Search among 13 point defects in crystals that contain silicon for a maximum gap near the Fermi level of 6.2 eV within 0.2 eV, calculating one candidate at a time with r2SCAN in VASP.

Earlier calculations give the distance to the site's neighbours of each candidate:

| candidate | crystal structure | defect | mean distance to neighbours (Å) |
|---|---|---|---|
| TiSi4C5 | R3m | P-doped, cell of 40 atoms | 1.842 |
| Si2Ge | C2/m | As-doped, cell of 24 atoms | 2.449 |
| GeSiC2 | P-4m2 | B-doped, cell of 32 atoms | 1.966 |
| Zr3Si5C8 | P-4 | Sb-doped, cell of 32 atoms | 2.170 |
| SiO2 | P4_12_12 | P-doped, cell of 48 atoms | 1.532 |
| Sc2Si2O7 | Fd-3m | La-doped, cell of 44 atoms | 2.272 |
| Si3Sn3N8 | P-6 | O-doped, cell of 28 atoms | 1.810 |
| Ti5SiN8 | I-4 | Al-doped, cell of 28 atoms | 1.866 |
| Zn4Si3GeN8 | P-4 | Mg-doped, cell of 32 atoms | 2.049 |
| TiSiC2 | R3m | 3.85% P | 2.273 |
| Mg2Si | antifluorite | Cu-doped, cell of 48 atoms | 2.674 |
| Si7Ge | P-43m | Sb-doped, cell of 32 atoms | 2.572 |
| Si2N2O | Cmc2_1 | B-doped, cell of 30 atoms | 1.557 |

In earlier results for point defects in crystals that contain silicon, the maximum gap near the Fermi level is mostly smaller when the distance to the site's neighbours is larger. This is used to pick candidates. The first candidate, Mg-doped Zn4Si3GeN8, gives 3.5 eV. The value lies below the target, and a candidate with a smaller distance to the site's neighbours is taken: P-doped SiO2 (1.532 Å), which gives 6.1 eV. That meets the target. The search ends with this crystal after two runs.